This search runs through 11 films that contain indium to find an ionisation energy of 6.029 eV, allowing 0.080 eV. Calculations with HSE06@PBE in GPAW 26.7.0 are done for one crystal at a time. All structures had been relaxed with PBE before these calculations.

Values of the band gap from earlier calculations are given below for all candidates.

```
candidate       crystal structure                     film  band gap (eV)
In2AsN(10-10)                   –    8 Å, N at the surface          0.578
Al2InP3(11-20)               P3m1                    8.0 Å          2.144
In3AsP2(110)                    –  13 Å, As at the surface          1.452
AlGaInP3(010)                Imm2                    4.0 Å          2.463
AlGaInAs3(010)               Imm2                    8.3 Å          1.704
InP(110)              zinc blende                   12.6 Å          1.599
NaInO2(10-10)                R-3m                    5.7 Å          2.090
InAs(110)                       –  13 Å, As at the surface          0.901
GaIn2N3(100)               Cmc2_1                   15.6 Å          1.204
AlInAsP(11-20)                R3m                    8.2 Å          1.982
In2Ge2O7(110)                C2/m                   16.0 Å          3.179
```

Among films that contain indium, a larger band gap has mostly gone with a higher ionisation energy in earlier results. The choice of candidates follows this.

The first candidate is In2Ge2O7(110). Its ionisation energy comes out as 8.779 eV.

To bring the value down, a candidate with a smaller band gap is taken: GaIn2N3(100), at 1.204 eV. The result is 5.891 eV.

By a linear estimate from the last two results, the target corresponds to a band gap near 1.298 eV. In3AsP2(110), with 1.452 eV, is the closest remaining candidate and gives 5.327 eV.

The rule of thumb fails for In3AsP2(110), whose result moved away from the target. The band gap is therefore only a partial guide, and the search continues. Since the value is too low, the search moves to a larger band gap. AlInAsP(11-20), with 1.982 eV, gives 5.663 eV.

A straight line through the two most recent points reaches the target at a band gap of roughly 2.559 eV. The nearest candidate left is AlGaInP3(010), at 2.463 eV, and its result is 5.980 eV.

This crystal fulfils the condition. The search ends after five runs.